Which of 13 crystals that contain silicon has a Debye temperature of 378.4 K, within 20.0 K? Candidates are calculated one at a time with PET-OMAD-S using UPET 0.3.1. The following values of the volume per atom were calculated earlier. There is one per candidate.

```json
[
  {"candidate": "ZrTi3Si4 (Pm)", "volume per atom (Å³)": 15.25},
  {"candidate": "Si4Ge4SnC (R3m)", "volume per atom (Å³)": 20.09},
  {"candidate": "Ti4Al3Si (Cmmm)", "volume per atom (Å³)": 15.26},
  {"candidate": "Sr3Ga3SiGe2H3 (R3)", "volume per atom (Å³)": 18.38},
  {"candidate": "Mg7CdSi4 (P-43m)", "volume per atom (Å³)": 21.03},
  {"candidate": "SiC (NiAs type)", "volume per atom (Å³)": 8.34},
  {"candidate": "K4Na4Si3GeAs8 (C2)", "volume per atom (Å³)": 26.98},
  {"candidate": "HfPtSi (half-Heusler)", "volume per atom (Å³)": 18.37},
  {"candidate": "CaCu2Si2 (Fmmm)", "volume per atom (Å³)": 15.71},
  {"candidate": "ZrSiO4 (I4_1/a)", "volume per atom (Å³)": 9.77},
  {"candidate": "NbPtSi2 (Pmmm)", "volume per atom (Å³)": 14.28},
  {"candidate": "SiSn (rock salt)", "volume per atom (Å³)": 21.65},
  {"candidate": "ZrPdSi (Pnma)", "volume per atom (Å³)": 16.06}
]
```

Candidates are chosen with one trend in mind. In earlier results for crystals that contain silicon, those with a larger volume per atom mostly show a lower Debye temperature.

Candidate one is K4Na4Si3GeAs8. Its calculated Debye temperature is 189.4 K. The value falls short of the target. The search moves to a smaller volume per atom. SiSn has 21.65 Å³ and gives 269.7 K. The last two results, joined by a straight line, suggest a volume per atom of about 14.43 Å³. NbPtSi2 is nearest among those left, at 14.28 Å³. It gives 340.0 K. A straight line through the last two results puts the target at a volume per atom of about 10.25 Å³. Of the crystals left, ZrSiO4 comes nearest, with 9.77 Å³. It gives 705.7 K. The search stops with no crystal found. To fit, a crystal would need a volume per atom of at least 9.77 Å³ and at most 14.28 Å³. This follows from the results of four runs and from the rule used to pick candidates. No remaining candidate has such a volume per atom. The nearest value came from NbPtSi2, which has 340.0 K.